Calculations with PBEsol in SIESTA 5.4.2 were used to determine at which biaxial strain in the (0001) plane the Fermi velocity of AlWN2 (P3m1) comes to 2.409 ×10⁵ m/s, within 0.008 ×10⁵ m/s. The calculations start from structures that had already been relaxed with PBE. Runs are available at -1.5, 0, +1.5 and +3 % and at no other settings, which means the setting in question can only be one of these.

Starting at −1.5 %, the calculation gives 2.447 ×10⁵ m/s. The first run sat at one end of the available settings, and its value came out too high. That left settings on one side only, so the search moved to +1.5 %, which gave 2.365 ×10⁵ m/s. A linear estimate from the last two results places the target near −0.1 %. The closest setting available is 0 %, where the value is 2.413 ×10⁵ m/s. That is close enough to 2.409 ×10⁵ m/s to fall within the tolerance, and no further runs were needed.